The question here is which of 12 gallium-doped crystals has a substitution energy of 4.3 eV, within 0.2 eV, where the substitution energy is calculated with MACE-MPA-0 in MACE 0.3.16 one candidate at a time.

The table below collects the change in volume per atom for every candidate, taken from earlier calculations.

| candidate | crystal structure | defect | change in volume (%) |
|---|---|---|---|
| Ti2Zn3Ge3 | C2/m | Ga-doped, cell of 24 atoms | 0.256 |
| Si4SnC5 | P3m1 | Ga-doped, cell of 30 atoms | 1.090 |
| MgHfSi2O7 | C2 | Ga-doped, cell of 33 atoms | 1.579 |
| AlPt3 | Cu3Au type | Ga-doped, cell of 32 atoms | 0.197 |
| Mg2SnSe3 | Immm | Ga-doped, cell of 30 atoms | -1.669 |
| Si2GeSn | P-4m2 | Ga-doped, +2% biaxial strain in the (001) plane, cell of 32 atoms | -0.871 |
| ReTeS | F-43m | Ga-doped, cell of 24 atoms | 3.187 |
| Y2Si2O7 | C2/m | Ga-doped, cell of 33 atoms | 2.540 |
| PbF2 | Immm | Ga-doped, +1.6% biaxial strain in the (110) plane, cell of 24 atoms | 1.221 |
| Si3GeC2 | I-4m2 | Ga-doped, cell of 30 atoms | 0.903 |
| MgZnO2 | P3m1 | Ga-doped, cell of 32 atoms | 0.691 |
| TiCdAg2O4 | P-3m1 | Ga-doped, cell of 32 atoms | 0.033 |

Among gallium-doped crystals, a larger change in volume per atom has mostly gone together with a higher substitution energy in earlier results. We use this to choose the next candidate. The first candidate is Ga-doped MgHfSi2O7, and its substitution energy comes out as 3.9 eV. Below target. The next choice is Ga-doped Y2Si2O7, with a larger change in volume per atom of 2.540 %. Its result is 4.4 eV. With this result the search is complete, as this crystal is the one we set out to find.